Out of 12 crystals of space group R3m that contain selenium, which has a band gap of 0.655 eV, within 0.060 eV? I computed candidates one after another with PBEsol in Quantum ESPRESSO 7.5.

The formation energy of every candidate is already known from previous calculations:

```
candidate,formation energy (eV/atom)
VTl3SeS3,-0.5663
Cd2Hg6Te6SeS,-0.1863
Cd2Pb3SeS4,-0.5347
Pb5Te2Se2S,-0.4678
CrCdTeSe,-0.1055
In4CdP4Se,-0.2686
Zn7Se2S5,-0.7692
ZnPbSe2,-0.4187
CdFeTeSe,-0.0191
Zn4Te3Se,-0.4392
Cd5TeSeS3,-0.5328
Zn4CdTe2Se3,-0.4950
```

The choice uses a trend from earlier results for crystals of space group R3m that contain selenium: where the formation energy is higher, the band gap is mostly smaller.

I started with In4CdP4Se. Its band gap comes out as 0.393 eV. As the value fell short of the target, ZnPbSe2, whose formation energy is lower at −0.4187 eV/atom, was calculated next and gave 0.500 eV. Linear estimate: the target sits at a formation energy near −0.6361 eV/atom. Of the remaining candidates, VTl3SeS3 (−0.5663 eV/atom) is closest, giving 1.505 eV. Joining the last two results by a straight line, the target falls at a formation energy of about −0.4415 eV/atom. Next is Zn4Te3Se, at −0.4392 eV/atom: 0.640 eV. That is the one, so no further candidates need to be checked.